Which strain along [100] under uniaxial stress brings the mean nearest-neighbour distance of Na3V6N11 (P4bm) to 1.903 Å, within 0.001 Å? PBEsol calculations in the unnamed plane-wave code give the answer. Calculations can be done at -3, -2, -1 and 0 % and at no other settings.

Starting at 0 % gives 1.907 Å.

Stretching a crystal usually moves its atoms apart. With the current value too high, the next setting is -1 %, which yields 1.902 Å.

The target, 1.903 Å, is reached within tolerance, so the search ends here after two runs.